Controlling the density of GeSb2Te4 (R-3m) by biaxial strain in the (0001) plane

At what biaxial strain in the (0001) plane does the density of GeSb2Te4 (R-3m) reach 6.466 g/cm³ within 0.004 g/cm³? Runs with MACE-MPA-0 in MACE settle this. Calculations are available only at -1, -0.5, 0, +0.5 and +1 %, so the answer must be chosen from these settings.

A first calculation at 0 % yields 6.443 g/cm³.

Because stretching a crystal usually lowers its density, a value that is too low calls for a move to -1 %. That setting gives 6.487 g/cm³.

A straight line through the two latest results gives about -0.52 % for the target. The nearest available setting, -0.5 %, yields 6.465 g/cm³.

The result is within the tolerance, which ends the search after three runs.